Band gap of CaF2 (fluorite) as a function of biaxial strain in the (001) plane

We search for the biaxial strain in the (001) plane that brings the band gap of CaF2 (fluorite) to 6.80 eV ± 0.02 eV, using PBEsol in CP2K. The geometries come from a prior relaxation with PBE. Calculations are available only at -1, -0.5, 0, +0.5 and +1 %.

A first calculation at 0 % returns 6.92 eV. This is too high, and one run does not show which way to go. A second run at +1 % gives 6.77 eV. The target lies between the results at 0 % and +1 %, so the next run is at +0.5 %, between them. It gives 6.85 eV. Neither +0.5 % nor +1 % gives a result within the tolerance, although the target of 6.80 eV lies between them and no setting exists in between. The best is +1 %, with 6.77 eV. A straight line through both results meets the target at roughly +0.81 %.